### Matching the ionisation energy to a target across films that contain lithium

Task: among 11 films that contain lithium, find one with an ionisation energy of 6.7 eV ± 0.1 eV. Each candidate is calculated separately with HSE06@PBE in GPAW 26.7.0. Relaxation of the structures had been done earlier, with PBEsol. The band gap of each candidate is known from earlier calculations:

```
candidate	crystal structure	film	band gap (eV)
LiGaO2(001)	P4_12_12	6.4 Å	4.381
Ba2LiReO6(110)	Fm-3m	11.4 Å	3.339
LiGaS2(100)	Pmn2_1	5.7 Å	3.257
Li2S(111)	antifluorite	16.4 Å	4.401
Li2SnN2(10-11)	P-3m1	5.0 Å	2.123
NaLiAsPN4(100)	I-4	12.4 Å	2.255
LiZnP(110)	–	8 Å, Li at the surface	2.041
LiAuF6(10-10)	R-3	5.8 Å	2.876
NaLiSb2Se4(010)	Cm	11.5 Å	0.912
Li4BrCl3(010)	C2/m	9.1 Å	5.876
LiCl(001)	rock salt	7.7 Å	7.012
```

Guide for the choice: in earlier results for films that contain lithium, the ionisation energy was mostly higher where the band gap was larger.

The calculation for NaLiAsPN4(100), the first candidate, yields 5.3 eV.

Since that is too low, Ba2LiReO6(110), with a larger band gap of 3.339 eV, is next. Result: 6.7 eV.

The crystal fits the target 6.7 eV. The search is finished.